This search addresses the biaxial strain in the (0001) plane at which Zn6SeS5 (P3m1) attains a strain normal to the plane of 0.46 % (tolerance 0.10 %), using VASP at the PBEsol level. Only the settings -1.5, -0.75, +0.75 and +1.5 % were accessible to the calculations.

The search is started at +1.5 %, where -0.94 % is obtained. The value obtained so far was too low. Since a crystal that is stretched in a plane usually gets thinner across it, the search was moved to +0.75 %, where -0.47 % was obtained.

From a straight line through the two most recent results, the target is expected at about -0.73 %. At -0.75 %, the nearest available setting, 0.49 % is obtained. This result is within the tolerance, so the search was concluded.